Which of the crystals that contain aluminium has the required minimum optical phonon frequency

The task is to find which of 12 crystals that contain aluminium has a minimum optical phonon frequency of 90 cm⁻¹, within 3 cm⁻¹. The minimum optical phonon frequency is computed with PET-MAD-S 1.6 in UPET, one candidate at a time.

For each candidate we already have the volume per atom from previous calculations, as listed here:

```
candidate   structure  volume per atom (Å³)
AlGa5As4P2       Pmm2                  22.0
NaAlGa3        P6/mmm                  19.4
AlBSbN           Pmm2                  14.6
Ta4Al3         P6/mmm                  16.5
BaAlAgH6        F-43m                  13.0
AlCdIr4B4        C2/m                  11.9
AlAg6Bi          Pmm2                  18.7
AlCuMo2S8          P2                  18.3
AlGa7Sb8         Pmm2                  29.0
AlGa3Sb2P2       P3m1                  24.5
GaAlN2          P-4m2                  10.9
AlGaTlSb3        P3m1                  31.8
```

We rely on a trend seen earlier for crystals that contain aluminium: where the volume per atom is larger, the minimum optical phonon frequency is mostly lower. This helps decide which candidate comes next.

First up is AlGa5As4P2, with a calculated minimum optical phonon frequency of 56 cm⁻¹.

To bring the value up toward the target, we try a smaller volume per atom. AlCuMo2S8, at 18.3 Å³, gives 61 cm⁻¹.

That is below the target, so the next candidate should have a smaller volume per atom: AlBSbN, whose volume per atom is 14.6 Å³. It gives 120 cm⁻¹.

The last two results, joined by a straight line, indicate a volume per atom of about 16.5 Å³. The next candidate is therefore Ta4Al3, whose volume per atom of 16.5 Å³ is closest, and the calculation gives 91 cm⁻¹.

This crystal meets the target of 90 cm⁻¹ within the tolerance, so it is the one we were looking for, found after four runs.